The question addressed here is what strain along [010] under uniaxial stress gives SiSnPbC (Pmm2) a transverse strain of -0.14 %, to within 0.03 %. Each step is a calculation with rev-vdW-DF2, carried out in VASP. The available settings are limited to -2, -1, +1 and +2 %.

Run 1 is at -2 % and gives 0.27 %.

It is known that a crystal that is stretched in one direction usually shrinks across it. As the value at this point was too high, -1 % was chosen next and returned 0.14 %.

A straight line through the last two runs reaches the target at about +1.2 %. The nearest available setting is +1 %, which gives -0.16 %.

That lies close enough to -0.14 %, and the search stops after three runs.